# Pressure as a means of fixing the lattice thermal conductivity at 300 K of LaClO (P4/nmm)

The question is at which pressure the lattice thermal conductivity at 300 K of LaClO (P4/nmm) comes to 7.1 W/(m K) to within 0.2 W/(m K). It is answered by calculations with PET-MAD-S 1.6 in UPET. No setting other than 0, 1.5, 3 and 4.5 GPa can be used in the runs.

An initial run at 0 GPa returns 5.9 W/(m K). Since the result at the extreme setting was already too low, the search continues on the one remaining side with 1.5 GPa, which gives 7.0 W/(m K). This is within the tolerance, and the search ends.